Which share of Zn replaced by Mg brings ZnCl2 (Pna2_1) to the wanted mean nearest-neighbour distance?

The task is to find the share of Zn replaced by Mg that brings the mean nearest-neighbour distance of ZnCl2 (Pna2_1) to 2.2911 Å, within 0.0060 Å. Calculations with PBEsol in VASP answer it. At present the workflow accepts just the settings 0, 25, 50, 75 and 100 %.

Our first run uses 25 % and returns 2.2699 Å. Since the value is too low and one point gives no direction, we make a second run at 0 %. It yields 2.2635 Å. The last step goes the wrong way, so we turn to 50 %, on the other side. It gives 2.2780 Å. Drawing a straight line through the last two results, we expect the target at about 95 %. The closest setting we can use is 100 %, which gives 2.3421 Å. The target lies between the results at 50 % and 100 %, so we run 75 % next, which lies between them. It gives 2.3095 Å. Between 50 % and 75 %, which sit next to each other among the available settings, the result crosses 2.2911 Å without either run landing within the tolerance. The search reports 50 % as the closest, at 2.2780 Å. Linear interpolation gives about 60 %.

We list the runs from this report in the table below, keeping the order in which they were made.

```
share replaced (%),mean nearest-neighbour distance (Å)
25,2.2699
0,2.2635
50,2.2780
100,2.3421
75,2.3095
```